## Searching among crystals of two elements for a target maximum zone-centre phonon frequency without LO shift

We search among 8 crystals of two elements for a crystal with a maximum zone-centre phonon frequency without LO shift of 572 cm⁻¹, within 20 cm⁻¹. We calculate the maximum zone-centre phonon frequency without LO shift for one candidate at a time with rev-vdW-DF2 in CP2K.

All candidates come with a known mean atomic mass, given in the following table.

```
candidate   structure  mean atomic mass (u)
Sn3N4           I-43d                 58.88
Al3Rh      Cu3Au type                 45.96
TiPd3      Cu3Au type                 91.78
PdTe2       CdI2 type                120.54
TaS2              R3m                 81.69
YAl3            Fm-3m                 42.46
CoB              Cmcm                 34.87
TiH2         fluorite                 16.63
```

The choice of candidates follows a trend seen in earlier results for crystals of two elements. In these, a higher mean atomic mass usually comes with a lower maximum zone-centre phonon frequency without LO shift.

We start with TiPd3 and obtain a maximum zone-centre phonon frequency without LO shift of 218 cm⁻¹. Since the result is too low, the next candidate has a lower mean atomic mass. Sn3N4 (58.88 u) gives 667 cm⁻¹. Since the result is too high, the next candidate has a higher mean atomic mass. TaS2 (81.69 u) gives 396 cm⁻¹. After three runs, we close the search without a suitable crystal. To meet the target of 572 cm⁻¹, the crystal needs a mean atomic mass between 58.88 u and 81.69 u according to the data and the search rule. No remaining candidate falls in this interval, and Sn3N4 comes closest at 667 cm⁻¹.